Among 8 crystals of three elements, I looked for one with a minimum direct gap of 0.5 eV (within 0.1 eV), calculating candidates one by one with optB86b-vdW in VASP.

For each candidate, the mean nearest-neighbour distance from earlier calculations is as follows.

\begin{tabular}{lrr}
\hline
candidate & structure & mean nearest-neighbour distance (Å) \\
\hline
AlB3N4 & P-6m2 & 1.57 \\
SiSeS & P3m1 & 2.39 \\
SnPbO3 & P4mm & 2.15 \\
MgSiAs2 & I-42d & 2.44 \\
Al4Sb3As & Amm2 & 2.59 \\
TiSnBr6 & Fm-3m & 2.56 \\
NaNbO3 & R-3 & 1.99 \\
GaAlN2 & R-3m & 2.06 \\
\hline
\end{tabular}

The choice of the next candidate is guided by earlier results for crystals of three elements, in which a larger mean nearest-neighbour distance mostly coincided with a smaller minimum direct gap. For the first candidate, MgSiAs2, the minimum direct gap comes out as 1.2 eV. The value is too high. Moving to a larger mean nearest-neighbour distance, the next candidate was Al4Sb3As, with 2.59 Å, and it gave 0.5 eV. This crystal is accordingly the one that was being looked for, and no further candidates need to be examined.